Calculations with VASP at the PBEsol level are used to find the pressure at which NiPtSi (P6_3/mmc) has a density of 12.96 g/cm³ ± 0.02 g/cm³. No runs are provided outside the set 0, 2.5, 5, 7.5 and 10 GPa.

The first run, at 0 GPa, gives 12.59 g/cm³. 5 GPa is chosen next. The value so far is too low, and pressure raises the density. The run with 5 GPa gives 12.84 g/cm³.

A linear estimate based on the last two runs gives 7.4 GPa. The closest available setting is 7.5 GPa. It yields 12.96 g/cm³. This is within the tolerance, and the search ends.